**Tuning the density of InHF2 (P4/mmm) by share of F replaced by Cl**

The question for this entry: at which share of F replaced by Cl does the density of InHF2 (P4/mmm) reach 3.568 g/cm³, within 0.040 g/cm³? We answer it with PET-MAD-S 1.6 calculations in UPET. The setup allows runs at 0, 25, 50, 75 and 100 % and at nothing in between.

At 25 % the result is 3.754 g/cm³. Too high, but one point says nothing about the direction. A second run at 50 % gives 3.574 g/cm³. That meets the target of 3.568 g/cm³ within the tolerance, so no further runs are needed.